This search asks which of 12 crystals of space group Fm-3m reaches a maximum zone-centre phonon frequency without LO shift of 234.0 cm⁻¹, within 20.0 cm⁻¹. The maximum zone-centre phonon frequency without LO shift is computed for a single candidate at each step, with PBEsol in GPAW.

For each candidate, the mean nearest-neighbour distance is known from earlier calculations and appears below.

| candidate | mean nearest-neighbour distance (Å) |
|---|---|
| NbFe3 | 2.5257 |
| Ag2SnBr6 | 2.7972 |
| Cs2ZrCl6 | 2.7249 |
| Li3In | 2.8527 |
| Rb2TeCl6 | 2.7690 |
| AlFe3 | 2.4619 |
| K2NaAlF6 | 2.0792 |
| Ba2SrSO6 | 2.0066 |
| Rb2PbCl6 | 2.7672 |
| RbTl2BiI6 | 3.3385 |
| Fe3Sn | 2.5670 |
| K3As | 3.4715 |

Earlier results give us a hint for crystals of space group Fm-3m. Those whose mean nearest-neighbour distance is larger mostly have a maximum zone-centre phonon frequency without LO shift that is lower, so we pick candidates with that in mind.

The search begins with AlFe3, which gives 367.7 cm⁻¹.

Since the result is above the target, we pick a crystal with a larger mean nearest-neighbour distance, namely Ag2SnBr6 (2.7972 Å). It gives 230.8 cm⁻¹.

With this result within the tolerance, we have found our crystal after two runs in total.